The effective electron mass across crystals that contain zinc and how to locate a target value

Using SIESTA 5.4.2 with LDA, we calculate the effective electron mass of one candidate at a time until one of the 10 crystals that contain zinc comes within 0.02 mₑ of 0.33 mₑ. The crystal structures were relaxed beforehand with a different method, PBEsol. For each candidate, the band gap is known from previous calculations. We list these values first.

| candidate | structure | band gap (eV) |
|---|---|---|
| Zn2GeSnN4 | Pc | 1.038 |
| ZnCdSiO4 | I2_12_12_1 | 2.166 |
| ZnTl3Cl5 | I4/mcm | 3.062 |
| HfZn2SnO6 | R3 | 2.753 |
| ZnPbSe2 | P3m1 | 0.543 |
| Zn3BeSeS3 | R3m | 2.049 |
| MgZnSiO4 | I2_12_12_1 | 3.468 |
| Zn3PbTe4 | P6_3mc | 0.326 |
| Sc2ZnO4 | R3m | 2.659 |
| ZnHg2Te3 | C2 | 0.412 |

The search is guided by a trend seen in earlier results for crystals that contain zinc, where a larger band gap mostly goes with a larger effective electron mass.

The first candidate is Sc2ZnO4, and its effective electron mass comes out as 0.79 mₑ. To bring the result down, we pick a crystal with a smaller band gap, namely Zn3PbTe4 at 0.326 eV. The calculation gives 0.15 mₑ. From the last two results, a straight line suggests a band gap of roughly 0.982 eV. Among the candidates still open, Zn2GeSnN4 is closest with 1.038 eV. It gives 0.13 mₑ. With Zn2GeSnN4, the result moved away from the target although the band gap pointed the other way. We take this into account and go on. To bring the result up, we pick a crystal with a larger band gap, namely Zn3BeSeS3 at 2.049 eV. The calculation gives 0.18 mₑ. We fell short, so next comes ZnCdSiO4, whose band gap of 2.166 eV is larger. Its result is 0.32 mₑ. This crystal meets the target of 0.33 mₑ within the tolerance, so it is the one we were looking for. The search took five runs.